We look for the strain along [100] under uniaxial stress that brings the density of Sc2InN3 (Immm) to 5.81 g/cm³ within 0.01 g/cm³, using PBE in the unnamed code. Only -3.6, -2.4, -1.2 and 0 % are available as settings for the runs.

We begin with 0 %. The result is 5.69 g/cm³. The current result is too low. We use the fact that stretching a crystal usually lowers its density and choose -2.4 % as the next setting. This run gives 5.77 g/cm³. A straight line through the last two runs reaches the target at about -3.6 %. The nearest available setting, -3.6 %, gives 5.81 g/cm³. With this run the target 5.81 g/cm³ is met within the tolerance. The search is complete after three runs.